Tuning the mean nearest-neighbour distance of Cd3Te2Se (I-4m2) by biaxial strain in the (001) plane

Using bond-order in LAMMPS 22 Jul 2025, we looked for the biaxial strain in the (001) plane at which the mean nearest-neighbour distance of Cd3Te2Se (I-4m2) comes to 2.719 Å, allowing a deviation of 0.001 Å. The available runs are restricted to -1.6, -0.8, 0, +0.8 and +1.6 %, and intermediate settings were not computed.

We started at +0.8 %, which gives 2.726 Å. The value so far is too high, and since stretching a crystal usually moves its atoms apart, the next run moved to 0 %, which gave 2.719 Å. The result falls within the tolerance, so no further runs are needed. In total the search took two runs.